Finding the biaxial strain in the (001) plane at which Ti3VO8 (Cm) reaches a target volume per atom

Here the biaxial strain in the (001) plane is varied until the calculated volume per atom of Ti3VO8 (Cm) lies within 0.01 Å³ of 12.06 Å³. All runs use PBE in GPAW. Runs are possible only at the following settings: -1.5, -1, -0.5 and 0 %.

A first calculation at -1.5 % yields 11.95 Å³. It is known that stretching a crystal usually gives it more volume. With the value so far too low, the workflow continues on the side this indicates and calculates -1 %, which yields 12.00 Å³. A linear estimate based on the last two runs gives about -0.40 %, and the run at the nearest available setting, -0.5 %, results in 12.06 Å³. The result is within the tolerance, so the workflow accepts it and stops the search.